**Screening sheets that contain selenium for a given electron affinity**

The goal is a crystal with an electron affinity of 3.63 eV. A deviation of up to 0.07 eV is accepted. There are 10 sheets that contain selenium to choose from. We calculate them one by one with r2SCAN+D3(BJ) in the unnamed plane-wave code.

The table below gives the mean nearest-neighbour distance of every candidate. These values come from earlier calculations.

```
candidate	form	mean nearest-neighbour distance (Å)
WTeSe	2 layers	2.6005
Sb4Se3S3	3 layers	2.6675
Sn3TeSe8	2 layers	2.7235
HfTiSe4	3 layers	2.5831
Sn3Se4S2	2 layers	2.6332
WMoSe2S2	2 layers	2.4435
Zr2HfSe6	single layer	2.6758
Ga3InSe4	2 layers	2.4731
Ga2SeS	single layer	2.3616
WSeS	2 layers	2.4427
```

Earlier results for sheets that contain selenium show that those with a larger mean nearest-neighbour distance mostly have a larger electron affinity. This guides the choice of candidate. We start with WSeS. The calculated electron affinity is 3.76 eV. The result is too high. We turn to a smaller mean nearest-neighbour distance and choose Ga2SeS (2.3616 Å). It yields 3.62 eV. This is the crystal that was looked for. The search took two runs.